**Finding the pressure at which Ge5PbC2 (P3m1) reaches a target density**

Calculations with GFN1-xTB in tblite 0.8.0 were used to determine the pressure at which Ge5PbC2 (P3m1) attains a density of 6.546 g/cm³, within 0.009 g/cm³. Only the settings 0, 0.5, 1 and 1.5 GPa are accessible in the present set of runs.

We started at 0 GPa, which gives 6.360 g/cm³. At this stage the result was too low. It is known that pressure raises the density, so 0.5 GPa was chosen next, giving 6.527 g/cm³. The last step went in the right direction but not far enough, so we continued to 1 GPa, which gives 6.574 g/cm³. Neither 0.5 GPa nor 1 GPa, which are neighbouring settings, gives a result within the tolerance, although the target of 6.546 g/cm³ lies between their values. The closest result is that of 0.5 GPa, namely 6.527 g/cm³. A linear estimate between the two points gives about 0.70 GPa.